Among 13 crystals that contain oxygen, one with a minimum direct gap within 0.100 eV of 0.420 eV is sought. Calculations are performed with AM05 in Quantum ESPRESSO for a single candidate at a time. Prior to these calculations, all structures were relaxed with PBEsol.

As a basis for the selection, the table lists the previously known mean atomic mass of each candidate.

```
candidate,mean atomic mass (u)
LiAu7O4 (C2/m),121
GaBSO2 (Ima2),29
Ba2TiSnO6 (Amm2),54
TiHgO3 (R-3c),59
CuRhO2 (R-3m),50
Bi4PClO4 (C2/m),97
Zn3BeO4 (I-42m),34
ZnGa2O4 (spinel),38
Sr2TiSnO6 (P4/mmm),44
Ba2TaBiO6 (Pmm2),76
Bi4PBrO4 (C2/m),101
Bi4PIO4 (C2/m),106
Mg3BeO4 (I-42m),18
```

The choice of candidates is guided by earlier results for crystals that contain oxygen, in which a higher mean atomic mass mostly accompanies a smaller minimum direct gap.

The search begins with Mg3BeO4, which gives 3.965 eV. The value is above the target. A higher mean atomic mass is therefore sought, and LiAu7O4 (121 u) is calculated next, giving 0.432 eV. The search among the crystals is therefore complete, with this crystal meeting the target of 0.420 eV.